The target is a density of 14.743 g/cm³ ± 0.020 g/cm³ for Fe2Ni3Pt3 (Pmm2). The biaxial strain in the (001) plane is varied, and each setting is evaluated with EAM in LAMMPS 22 Jul 2025. The runs are restricted to the settings 0, +0.8, +1.6 and +2.4 %.

Starting at 0 % gave 14.855 g/cm³.

As the result is too high and stretching a crystal usually lowers its density, the search was moved accordingly. With +0.8 %, 14.751 g/cm³ was obtained.

This lies within the tolerance, and the search was completed.